Finding the share of Si replaced by C that sets the volume per atom of SiO2 (P4_12_12)

We look for the share of Si replaced by C at which SiO2 (P4_12_12) has a volume per atom of 11.60 Å³, within 0.40 Å³. The runs use PBEsol in the unnamed plane-wave code. The search is limited to 0, 25, 50, 75 and 100 %. Runs at other settings are not possible.

We start at 100 %. The result is 7.53 Å³. The first run used an end setting and gave a value that was too low. Only settings on one side remain. The next is 50 %, which gives 10.16 Å³.

A straight line through the last two points gives about 23 %. The nearest available setting is 25 %. It yields 11.71 Å³. That is close enough to 11.60 Å³. The search stops after three runs.

Below is the full list of runs, in the order they were made.

```json
[
  {"share replaced (%)": 100, "volume per atom (Å³)": 7.53},
  {"share replaced (%)": 50, "volume per atom (Å³)": 10.16},
  {"share replaced (%)": 25, "volume per atom (Å³)": 11.71}
]
```